**Steering Zr11VO24 (Pmm2) towards a target density through the biaxial strain in the (001) plane**

We set out to find which biaxial strain in the (001) plane gives Zr11VO24 (Pmm2) a density of 5.77 g/cm³, within 0.01 g/cm³, by calculating with CHGNet 0.3.0+D3(BJ) in the chgnet package. Only certain settings are open to the calculations here, namely 0, +1, +2 and +3 %.

At 0 %, the starting point, the result is 5.83 g/cm³.

Because stretching a crystal usually lowers its density, a value that is too high points towards +2 %. Running that setting yields 5.70 g/cm³.

A straight line through the last two runs reaches the target at about +0.9 %. The nearest available setting is +1 %, which gives 5.76 g/cm³.

That lies within the tolerance, and no further runs are needed.

Below, the runs are listed one by one, in the same order as they were performed.

```json
[
  {"strain (%)": 0, "density (g/cm³)": 5.83},
  {"strain (%)": 2, "density (g/cm³)": 5.70},
  {"strain (%)": 1, "density (g/cm³)": 5.76}
]
```